The aim is to find, among 9 crystals that contain lutetium, a crystal whose minimum direct gap comes to 3.84 eV within 0.06 eV. The minimum direct gap of one candidate at a time is calculated with r2SCAN in VASP.

For each candidate, the formation energy is already available from earlier calculations and is collected in the table that follows.

| candidate | structure | formation energy (eV/atom) |
|---|---|---|
| LuCuO2 | R-3m | -2.60 |
| LaLuAl2O6 | P2_1/c | -3.41 |
| LuNbO4 | Cmmm | -3.34 |
| LuAlO3 | R32 | -3.45 |
| Lu2ScInN4 | I-4m2 | -1.55 |
| Lu2AlGaO6 | Cm | -3.14 |
| Lu2YSc3O9 | P3m1 | -3.78 |
| LaLuMgO4 | I4mm | -3.42 |
| LaLuScAlO6 | R3 | -3.57 |

Earlier results for crystals that contain lutetium show that those with a higher formation energy mostly have a smaller minimum direct gap, and this guided the choice of candidates.

Calculating LuCuO2 first yields a minimum direct gap of 3.02 eV. The value falls short, so Lu2AlGaO6 is calculated next, as its formation energy of -3.14 eV/atom is lower. This gives 3.88 eV. This crystal is therefore the one the search was looking for, found after two runs.